This search uses rigid-ion Morse in LAMMPS to find the strain along [001] under uniaxial stress at which TiO2 (I4_1/amd) reaches a minimum optical phonon frequency of 244 cm⁻¹ within 4 cm⁻¹. Keep in mind that the search is limited to the settings -2, -1, 0, +1 and +2 %, because runs can only be carried out at these.

We begin at 0 % and obtain 258 cm⁻¹. We are above the target. To learn which way to go, we need a second run, and at +2 % it gives 235 cm⁻¹. The last two runs define a straight line, and it meets the target at about +1.2 %. Since +1 % is the nearest setting we can use, we run there and find 255 cm⁻¹. We were not able to reach the target within the tolerance. It lies between the results for +1 % and +2 %, two neighbouring settings, and no setting exists between them. The best we can report is +2 %, with 235 cm⁻¹. A linear estimate places the target of 244 cm⁻¹ at about +1.6 %.